**Screening crystals that contain arsenic for a target elastic constant C33**

12 crystals that contain arsenic are candidates. Goal: elastic constant C33 69 GPa within 7 GPa. The elastic constant C33 of each is computed in turn with SevenNet-l3i5 in SevenNet.

Earlier calculations give the following values of mean nearest-neighbour distance for the candidates.

```
candidate  structure  mean nearest-neighbour distance (Å)
Tl3As5O9        P31m                                 1.92
GaBAsN          P3m1                                 1.77
Sc6AsN5         P31m                                 2.14
AlGaSbAs        P3m1                                 2.53
GaIn2AsN4        I-4                                 2.04
Al2GaAsN4      P-42m                                 1.95
ZnSnAs2        I-42d                                 2.54
Ga4SbAs2P        R3m                                 2.46
Sr2NbAsO6     P4/mmm                                 2.17
ZnHgAsBr        P3m1                                 2.59
Ga5InAs6        P31m                                 2.50
CoHgAsBr        P3m1                                 2.38
```

For crystals that contain arsenic, earlier results indicate that elastic constants C33 mostly fall as mean nearest-neighbour distances rise. Candidates are chosen accordingly.

First candidate: AlGaSbAs. Its elastic constant C33 is 101 GPa. Too high. Next is ZnHgAsBr, with the larger mean nearest-neighbour distance of 2.59 Å, giving 13 GPa. Linear estimate: target at mean nearest-neighbour distance ≈ 2.55 Å. The closest remaining candidate, ZnSnAs2 at 2.54 Å, gives 69 GPa. This crystal satisfies the search for 69 GPa. Total: three runs.